### Pressure as a route to a target elastic constant C44 in TiAl (P4/mmm)

For TiAl (P4/mmm), we seek the pressure at which the elastic constant C44 comes to 109.1 GPa within 1.0 GPa, using PET-OMAD-S calculations in UPET. Calculations are available only at 0, 2, 4, 6 and 8 GPa, so the answer must be chosen from these settings.

In the first run, at 8 GPa, the value obtained is 132.4 GPa. The opening run, at the outermost setting, returned a value that is too high. The remaining candidates all lie on one side of it, so 4 GPa follows, with a result of 121.9 GPa. The last two points, joined by a straight line, meet the target at roughly -0.9 GPa. The closest available setting is 0 GPa, with a result of 109.6 GPa. The target of 109.1 GPa is thereby reached within the tolerance, after three runs in total.